The question is which of 12 crystals that contain strontium has an effective electron mass of 1.105 mₑ, within 0.020 mₑ. The effective electron mass is calculated with PBEsol in VASP, one candidate at a time. Earlier calculations give the band gap for each candidate, as shown below.

\begin{tabular}{lr}
\hline
candidate & band gap (eV) \\
\hline
SrHf2PbO6 (P4\_2/mcm) & 3.2 \\
SrIF (P6\_3/mmc) & 3.6 \\
Ba2SrTi3O9 (P4mm) & 1.8 \\
Sr2CaMoO6 (Fm-3m) & 2.1 \\
Sr3Ga3SiGe2H3 (R3) & 0.3 \\
Sr2I2O (Cmmm) & 2.3 \\
SrPb3F8 (Pm-3m) & 4.6 \\
Sr2WO5 (C2/m) & 2.8 \\
BaSrTiSnO6 (I-4) & 3.0 \\
Sr3PbO4 (Pm-3m) & 1.5 \\
Ba3SrTe4 (Pm-3m) & 1.5 \\
Sr3TeO6 (R-3) & 3.3 \\
\hline
\end{tabular}

For crystals that contain strontium, earlier calculations indicate that the effective electron mass is mostly larger where the band gap is larger. The search made use of this.

For Ba3SrTe4, the first crystal calculated, the effective electron mass is 0.350 mₑ. The value being too low, the search turns to SrPb3F8, which has a larger band gap (4.6 eV). Its calculated value is 1.117 mₑ. This crystal is therefore the one that was sought, and the search ended there.